# Picking one of the crystals of three elements by its density

Which of 11 crystals of three elements reaches a density of 6.26 g/cm³, within 0.20 g/cm³? We compute candidates one by one using PBE in VASP 6.6.1. The mean atomic mass is already known for every candidate:

```
candidate  structure  mean atomic mass (u)
Mg3CdSe4        P2_1                  62.7
CaGe4N        P6/mmm                  57.4
RbAl2W3         Immm                 115.2
SiB5C          F-43m                  13.4
MgSn3S6        P-31m                  57.3
BaZr2O3       P4/mmm                  61.3
GaGe2O4       I4/mmm                  39.9
ScAl2N3         P3m1                  23.5
KSb2O5        P6/mmm                  45.3
Ge9Sn5C6          P1                  66.0
ZnSnN2      I4_1/amd                  53.0
```

Among crystals of three elements, a higher mean atomic mass mostly goes with a higher density, according to earlier results. The search uses this to pick candidates. First candidate: Mg3CdSe4. Its density comes out at 3.77 g/cm³. Too low. We pick RbAl2W3 with a higher mean atomic mass of 115.2 u and obtain 7.92 g/cm³. The result lies above the target. Next is Ge9Sn5C6, whose mean atomic mass is lower (66.0 u), and it yields 5.88 g/cm³. The search stops here after three runs. The results so far and the search rule put the wanted mean atomic mass between 66.0 u and 115.2 u, but none of the untried candidates falls in that range. The closest result is 5.88 g/cm³ for Ge9Sn5C6.